This search looks among 8 crystals that contain tellurium for one whose minimum direct gap is 0.510 eV within 0.050 eV, calculating candidates one by one with HSE06 in VASP. Before these calculations, the structures had been relaxed with PBE+D3(BJ). The following table collects the mean atomic mass, which is known in advance for all candidates.

<table>
<tr><th>candidate</th><th>structure</th><th>mean atomic mass (u)</th></tr>
<tr><td>As2Te3</td><td>C2/m</td><td>106.53</td></tr>
<tr><td>MoTeSe</td><td>P6_3mc</td><td>100.84</td></tr>
<tr><td>As2Te2Se</td><td>R3m</td><td>96.80</td></tr>
<tr><td>Mo2TeSe3</td><td>Pmn2_1</td><td>92.74</td></tr>
<tr><td>Sc2TeSe2</td><td>R3m</td><td>75.09</td></tr>
<tr><td>CdPTe3</td><td>C2/m</td><td>105.24</td></tr>
<tr><td>Al8Te2Se5S</td><td>Pm</td><td>56.12</td></tr>
<tr><td>Bi2Sb2Te3S3</td><td>C2/m</td><td>114.05</td></tr>
</table>

Among crystals that contain tellurium, a higher mean atomic mass has mostly gone with a smaller minimum direct gap in earlier results, which helped direct the search.

For the first candidate, As2Te3, the calculation gives 0.796 eV. The value exceeds the target, so the next candidate has a higher mean atomic mass. This is Bi2Sb2Te3S3, with 114.05 u, and it gives 0.495 eV. This crystal therefore meets the target of 0.510 eV, which completes the search after two runs.